At which pressure does MgZnSeS (P3m1) have a mean nearest-neighbour distance of 2.3501 Å, within 0.0030 Å? Calculations with r2SCAN in VASP provide the answer. The calculations can only be run at the following settings: 0, 1.5, 3 and 6 GPa.

A first calculation at 0 GPa yields 2.4069 Å. Our current result is too high. We know from physics that pressure usually brings the atoms closer together. This points to 1.5 GPa as the next setting, and the calculation gives 2.3904 Å. From a straight line through the two latest points, the target should lie near 5.2 GPa. The closest setting available, 6 GPa, yields 2.3491 Å. The result therefore meets the target of 2.3501 Å within the tolerance, and we end the search.